Search for a target formation energy among crystals of space group C2/m

The search seeks, among 8 crystals of space group C2/m, one with a formation energy of -0.54 eV/atom to within 0.09 eV/atom, calculating each candidate in turn with SevenNet-0 in SevenNet 0.13.0.

Known values of mean atomic mass for the candidates are as follows.

| candidate | mean atomic mass (u) |
|---|---|
| ZrHfTi2O8 | 41 |
| Ta2Nb4C3 | 86 |
| Ca2HfRuO6 | 46 |
| Co5Ir | 81 |
| Zr3HfN4 | 64 |
| NaSc2CuO4 | 30 |
| Sn4Te2SeS | 105 |
| GeSnO4 | 43 |

Earlier results for crystals of space group C2/m show that those with a higher mean atomic mass mostly have a higher formation energy, which guides the choice of candidates.

Starting with Sn4Te2SeS, the result is -0.37 eV/atom.

Too high, so the search turns to a lower mean atomic mass, choosing Ta2Nb4C3 (86 u), which gives -0.57 eV/atom.

The search ends here, as this crystal fulfils the requirement.